Search over volume per atom for a target pressure in Yb (fcc)

Goal: find the volume per atom at which the pressure of Yb (fcc) reaches -2.7 GPa, within 0.1 GPa. We run r2SCAN calculations in VASP 6.6.1. The setup allows runs at 35.161, 35.611, 37.118 and 41.317 Å³ and at no other settings.

At 35.161 Å³ the calculation returns -0.1 GPa. The current value is too high. Because a smaller volume means a higher pressure, the search continues with 35.611 Å³ and gets -0.5 GPa. Drawing a straight line through the last two points puts the target near 38.09 Å³. At 37.118 Å³, the nearest option, we obtain -1.1 GPa. The linear estimate from the last two runs points to 41.14 Å³. We run at 41.317 Å³, the closest setting we have, and get -2.7 GPa. This is within the tolerance, so the search stops here.